**Locating a wanted volume per atom among crystals of two elements**

To find a volume per atom of 21.0 Å³, within 0.7 Å³, among 14 crystals of two elements, we evaluate the candidates one at a time with AM05 in SIESTA. The following table gives the known mean atomic mass of all candidates.

```
candidate,mean atomic mass (u)
Si3N4 (P6_3/m),20
LaIn3 (Cu3Au type),121
Zr3Ag (Cu3Au type),95
Si3Sn (R3m),51
VAl3 (I4/mmm),33
NiCu3 (Cmmm),62
LaZn (CsCl type),102
AlNi (P4/mmm),43
GeO2 (P6_222),35
Nb2S5 (Pmmn),49
ZrS (WC type),62
PbTe (rock salt),167
ZrC (P6_3mc),52
TiO (Pm-3m),32
```

The search draws on a trend among crystals of two elements: in earlier results, those with a higher mean atomic mass mostly show a larger volume per atom.

1. A calculation for PbTe, the first candidate, yields 34.2 Å³.
2. Since the value is too high, the search moves to Zr3Ag, whose mean atomic mass is lower at 95 u. Its result is 20.6 Å³.

The result for Zr3Ag, 20.6 Å³, meets the target, so the search stops after two runs.